This search seeks the share of P replaced by N for which AlP (zinc blende) has a maximum zone-centre vibration frequency of 569.05 cm⁻¹, with a tolerance of 10.00 cm⁻¹. Each run is a PBEsol calculation performed in VASP. Within this study, a crystal can be evaluated at 0, 25, 50, 75 and 100 % only.

A first calculation is made at 25 % and returns 517.97 cm⁻¹.
This is below the target, and a single run does not show in which direction to move. A second run is therefore made at 0 %, giving 433.75 cm⁻¹.
A straight line through the last two results reaches the target at about 40 %. The nearest available setting, 50 %, gives 533.06 cm⁻¹.
A linear estimate from the last two runs places the target near 68 %. The closest setting available is 75 %, which yields 565.38 cm⁻¹.
This is within the tolerance around the target, and no further runs are needed. The search required four runs in total.